We now ask at which biaxial strain in the (001) plane the volume per atom of NaBr (rock salt) reaches 28.176 Å³, to within 0.100 Å³, and we answer this with calculations using PET-OMat-S in UPET. Here the choice is limited: a run can be performed at 0, +1.5, +3 and +4.5 %, and at no other setting.

Starting at +3 %, we obtain 28.761 Å³. We know that stretching a crystal usually gives it more volume. With the current value too high, this points us toward +1.5 %, and the run there gives 28.109 Å³.

That falls within the tolerance, so no further runs are needed, and the search is complete after two runs. Between the runs, interpolation puts the point of exactly 28.176 Å³ near +1.65 %.